**Searching crystals with the zinc-blende structure for a given minimum direct gap**

One of 8 crystals with the zinc-blende structure is to be found whose minimum direct gap is 2.437 eV, to within 0.070 eV. r2SCAN+D3(BJ)-ATM calculations in the unnamed plane-wave code treat one candidate at a time. Table: volume per atom for each candidate, from earlier calculations.

```
candidate,volume per atom (Å³)
BP,11.57
GaP,20.04
InP,25.48
ZnSe,22.46
BAs,13.56
BSb,17.89
ZnS,19.35
BN,5.85
```

Earlier results for crystals with the zinc-blende structure show that those with a larger volume per atom mostly have a smaller minimum direct gap. This guides the choice.

1. The first candidate is BSb. Its minimum direct gap comes out as 2.936 eV.
2. The value exceeds the target, so the choice moves to a larger volume per atom. ZnS (19.35 Å³) gives 2.754 eV.
3. The last two results give a linear estimate of about 21.89 Å³ for the volume per atom. Among the rest, ZnSe (22.46 Å³) is nearest. It gives 1.920 eV.
4. A straight line through the last two results puts the target at a volume per atom of about 20.53 Å³. Of those left, GaP (20.04 Å³) is nearest and gives 2.454 eV.

This matches the target of 2.437 eV, so this crystal is the one sought. The search ends after four runs.